This section determines the share of Na replaced by K at which Na2Se (antifluorite) has a volume per atom of 35.394 Å³, within 0.500 Å³, using PET-OMAD-S in UPET. For this search, the permitted settings are 0, 12.5, 50, 87.5 and 100 % and no others.

The first run, at 50 %, gives 31.699 Å³.

Since the value is too low and the direction is not yet known, a second run follows at 12.5 %, giving 27.416 Å³.

The last two runs, joined by a straight line, point to about 82 %. Taking the nearest setting, 87.5 %, gives 35.417 Å³.

The target of 35.394 Å³ is met within the tolerance, and no further runs are needed.